The goal is the share of Zn replaced by Mg that brings the lattice parameter b of Zn4SeS3 (Amm2) to 7.93 Å, within 0.02 Å. We calculate with MACE-MPA-0+D3(BJ) in MACE. The data set contains runs at 0, 25, 50 and 75 % only.

The search begins at 50 %, which gives 7.89 Å. That is too low, and one run does not show which way to go, so a second run follows at 0 %. It gives 7.72 Å.

That step points the wrong way, so we try 75 %, on the other side, and obtain 7.98 Å. The search ends without a match. The target of 7.93 Å lies between the results for the neighbouring settings 50 % and 75 %, yet both miss the tolerance. Of the two, 50 % comes closest with 7.89 Å. Linear interpolation puts the target at roughly 61 %.